Here we look for a strain along [001] under uniaxial stress that brings the transverse strain of SiGeO4 (I4_1md) to -0.3 %. The tolerance is 0.1 %. The runs use rigid-ion Morse in LAMMPS 22 Jul 2025. The calculations can be done at -2, -1, +1 and +2 %. No other settings are available.

The first run, at -1 %, gives 0.4 %.

The last value was too high. Since a crystal that is stretched in one direction usually shrinks across it, the right move is toward +2 %. The result there is -0.7 %.

A straight line through the last two points meets the target at roughly +0.9 %. So we try +1 % next. The result is -0.3 %.

This is close enough to the target of -0.3 %, and we stop after three runs.